### Finding a crystal with a given band gap among crystals that contain gallium

Take 13 crystals that contain gallium. We look for a band gap of 1.428 eV, with a tolerance of 0.060 eV. We calculate one crystal after another with LDA in Quantum ESPRESSO. The geometries were fixed in advance. They had been relaxed with r2SCAN.

Each candidate comes with a known mean atomic mass. The table shows these values.

\begin{tabular}{lr}
\hline
candidate & mean atomic mass (u) \\
\hline
GaSnTe2 (P4/mmm) & 111 \\
AlGaIn2Sb4 (Pm) & 102 \\
GaCd2AgSe2S2 (Fmm2) & 78 \\
GaIn2Sb3 (Imm2) & 111 \\
Sc6Al3GaIn2N12 (P-1) & 34 \\
AlGa3PN3 (Pm) & 39 \\
GaHO2 (P2\_13) & 26 \\
Al5GaSb6 (P-4m2) & 78 \\
Al3Ga2AsP4 (R3m) & 42 \\
GaIn2As3 (Imm2) & 87 \\
Ga4BiAs3 (P-43m) & 89 \\
GaAlAs2 (I-42d) & 62 \\
Al5GaP6 (P-4m2) & 33 \\
\hline
\end{tabular}

Earlier results give us a hint for crystals that contain gallium. Those with a higher mean atomic mass mostly have a smaller band gap. We let this guide the choice.

The search begins with Al3Ga2AsP4. Its band gap is 1.299 eV. Below target. We go to AlGa3PN3, with its lower mean atomic mass of 39 u, and get 0.000 eV. The result for AlGa3PN3 moved away from the target. That goes against the rule of thumb. So the mean atomic mass is not all that matters. We fell short. So we pick Al5GaP6, which has a lower mean atomic mass of 33 u. The result is 1.443 eV. Al5GaP6 meets the target. It gives 1.443 eV. The search took three runs.